# Finding the biaxial strain in the (100) plane that gives NbAs (I4_1md) a chosen density

PET-OMat-S calculations in UPET are used to find the biaxial strain in the (100) plane at which the density of NbAs (I4_1md) equals 7.97 g/cm³ to within 0.03 g/cm³. Runs are available at -3, -1.5, 0, +1.5 and +3 % and at no other settings.

At +3 %, the starting point, the calculation yields 7.57 g/cm³. The value obtained so far is too low. Since stretching a crystal usually lowers its density, the next run uses +1.5 %, which gives 7.68 g/cm³. Fitting a straight line through the last two runs, we expect the target near −2.5 %. The closest setting available is −3 %, and there the result is 8.05 g/cm³. A straight line through the last two runs reaches the target at about −2.0 %. The nearest available setting is −1.5 %, which gives 7.92 g/cm³. The target of 7.97 g/cm³ is bracketed by the results of the adjacent settings −3 % and −1.5 %, and neither result lies within the tolerance. This ends the search without a match. The best available is −1.5 %, with 7.92 g/cm³, while a straight line between the two results gives about −2.1 % as the setting that would reach the target.